## AlInB2N4 (Pm): biaxial strain in the (010) plane required for a target mean nearest-neighbour distance

At what biaxial strain in the (010) plane does the mean nearest-neighbour distance of AlInB2N4 (Pm) come to 1.637 Å, within 0.001 Å? This is settled by calculations with PBE in GPAW 26.7.0. Runs could be performed at 0, +1, +2 and +3 % and at no other settings.

Starting at 0 %, the result is 1.623 Å. Since stretching a crystal usually moves its atoms apart and the present value is too low, +1 % is the natural next setting. It yields 1.630 Å.

A linear estimate from the last two runs puts the target near +2.0 %. The closest setting available is +2 %, which gives 1.637 Å. The result meets the target of 1.637 Å within the tolerance, so the search stops here.